From a set of 11 sheets that contain selenium, a crystal with an interlayer binding energy of 0.3721 J/m² is sought, with a tolerance of 0.0100 J/m². The interlayer binding energy is computed for one candidate at a time using PBE+D3(BJ) in GPAW. Earlier calculations provide the layer spacing for every candidate, as summarised in the following table.

```
candidate,form,layer spacing (Å)
GaInSeS,"parallel, Se over Ga",8.0861
GaInSe2,"turned 180°, Se over In",8.2248
Y2Te2Se,"parallel, Te over Te",10.6551
ScGeSbSe4,"parallel, Se over Sc",12.8270
Al2SeS,"parallel, Se over Al",8.0241
VTeSe,"turned 180°, Se over a hollow",6.2932
GaTlTeSe,"turned 180°, Te over Ga",8.3713
WSe2,"parallel, Se over Se",7.0217
SnSb2Te2Se2,"parallel, Te over Te",14.3455
WTeSe,"turned 180°, Se over a hollow",6.7662
Bi2Se3,"parallel, Se over Se",10.5351
```

The selection of candidates is guided by earlier results for sheets that contain selenium, in which a larger layer spacing mostly goes with a lower interlayer binding energy. Al2SeS is taken as the first candidate. The calculated interlayer binding energy is 0.2720 J/m². The value lies below the target. The search therefore moves to WTeSe, whose layer spacing of 6.7662 Å is smaller, and obtains 0.5196 J/m². The straight line through the two latest results reaches the target at a layer spacing near 7.5156 Å. WSe2, whose layer spacing of 7.0217 Å is the closest among those left, gives 0.3747 J/m². This is the crystal that was sought, and the search concludes here.